### Finding the pressure that gives TaAl3 (I4/mmm) the wanted lattice parameter c

The task is to find the pressure at which the lattice parameter c of TaAl3 (I4/mmm) reaches 8.351 Å, within 0.010 Å. We answer this with PBEsol calculations in Quantum ESPRESSO 7.5. The available settings are 0, 3, 6 and 9 GPa. Nothing in between can be computed.

The first setting is 6 GPa, which gives 8.382 Å. The result so far is too high. Since pressure usually shortens the lattice parameters, the next run uses 9 GPa, which gives 8.331 Å. Here the search runs out of settings. 8.351 Å lies between what 6 GPa and 9 GPa give, but both results are outside the tolerance. The nearer one comes from 9 GPa, with 8.331 Å. A straight line between the two results suggests about 7.8 GPa as the setting that would reach the target.